Which pressure gives CsSrBr3 (P1) the lattice parameter a we want

So for CsSrBr3 (P1), we're looking for the pressure where the lattice parameter a comes out at 5.7158 Å, within 0.0200 Å. The runs are PBE, done in VASP. Runs are possible at 0, 1, 2 and 4 GPa. That's the full list.

First run: 0 GPa. Result: 6.0274 Å. The last value was too high. We know pressure usually shortens the lattice parameters. That tells us the side to search. 2 GPa is next, and it gives 5.8378 Å. The straight line through the last two results reaches the target near 3.3 GPa. So next is 4 GPa, the closest we have. That gives 5.7081 Å. That is within the tolerance. We stop here.